## Finding the pressure at which YB2 (P6/mmm) has a desired Poisson's ratio

This study addressed the pressure required for a Poisson's ratio of 0.1779 in YB2 (P6/mmm), within 0.0010. The Poisson's ratio was calculated with PET-OMAD-S using UPET 0.3.1. Only the settings 0, 4, 8 and 12 GPa were available for the calculations.

At 0 GPa, the initial run resulted in 0.1518. With the first result too low at an end of the available range, all remaining candidates lay on a single side. 4 GPa was tried next and gave 0.1632.

A linear estimate based on the last two runs gave about 9.2 GPa, and the next calculation was made at the nearest setting, 8 GPa. It gave 0.1687. Drawing a straight line through the last two points gave an estimate of about 14.7 GPa. The nearest available setting was 12 GPa, which gave 0.1783. This met the target of 0.1779 within the tolerance, completing the search after four runs.